## Adjusting pressure to bring Sr2ZrO4 (I4/mmm) to a target volume per atom

Aim of these runs: find the pressure at which the volume per atom of Sr2ZrO4 (I4/mmm) comes to 15.00 Å³ within 0.07 Å³. Method: PBE, program: CP2K. The settings available to me are 0, 4, 8 and 12 GPa, and no others.

I start at 0 GPa, which gives 15.90 Å³. Pressure lowers the volume per atom. With the current value too high, that points me to 4 GPa, and the run there gives 15.40 Å³. From a straight line through the last two runs the target should lie at about 7.2 GPa. At 8 GPa, the closest I can use, I get 14.97 Å³. That is within the tolerance, so I stop here after three runs.